**Finding the biaxial strain in the (0001) plane at which Sn2Sb2Te5 (R3m) attains a chosen mean nearest-neighbour distance**

This section concerns the biaxial strain in the (0001) plane needed for the mean nearest-neighbour distance of Sn2Sb2Te5 (R3m) to reach 3.0386 Å, within a tolerance of 0.0020 Å. I ran rev-vdW-DF2 calculations in VASP 6.6.1 at successive settings. Calculations can be carried out only at the following settings: -1, 0, +1 and +2 %.

The initial calculation at −1 % resulted in 3.0244 Å. It is known that stretching a crystal usually moves its atoms apart. As my value so far was too low, I moved to 0 %, where the calculation gave 3.0341 Å.

Since the change was in the right direction but too small, I pushed further, to +1 %, and found 3.0441 Å. Neither 0 % nor +1 % brought the result within the tolerance, although these adjacent settings bracket the target of 3.0386 Å. The best of the two is 0 %, at 3.0341 Å. By linear interpolation, the target would be met at approximately +0.5 %.